Among 10 crystals of three elements, we search for one with a mean nearest-neighbour distance of 2.3954 Å within 0.0200 Å, calculating each candidate separately with optB88-vdW in SIESTA. For every candidate, the mean atomic mass is known beforehand, as shown below.

```
candidate	mean atomic mass (u)
PtReTe4 (P2/m)	149
PdPtSe2 (R3m)	115
Ag3AuCl4 (P-43m)	83
GeSnSe2 (Cmc2_1)	87
NaSrSb (half-Heusler)	77
BaZrO3 (cubic perovskite)	55
LuSiO (R-3m)	73
AlBiS3 (R3c)	66
ZrSnCl6 (P-31m)	53
TiGaCl6 (R3)	41
```

For crystals of three elements, earlier results show that a higher mean atomic mass mostly goes with a larger mean nearest-neighbour distance, and the choice of candidates followed this trend.

1. The first candidate is NaSrSb, and its mean nearest-neighbour distance comes out as 3.2898 Å.
2. Too high, so a crystal with a lower mean atomic mass is tried: TiGaCl6, at 41 u, which gives 2.4075 Å.

This crystal is therefore the one the search was looking for.